We want to know the strain along [010] under uniaxial stress at which SnPbSeS (Pm) has a band gap of 1.44 eV, to within 0.01 eV. The runs below were done with B3PW91 in PySCF. The crystal structures were relaxed beforehand with a different method, rev-vdW-DF2. Calculations are available only at the following settings: -2.25, -1.5, -0.75 and 0 %.

The search begins with a run at 0 %. The result is 1.55 eV.

With the first run at the edge of the range and its value too high, there is just one direction left. We continue with -1.5 % and obtain 1.44 eV.

This is within the tolerance, so the search stops here.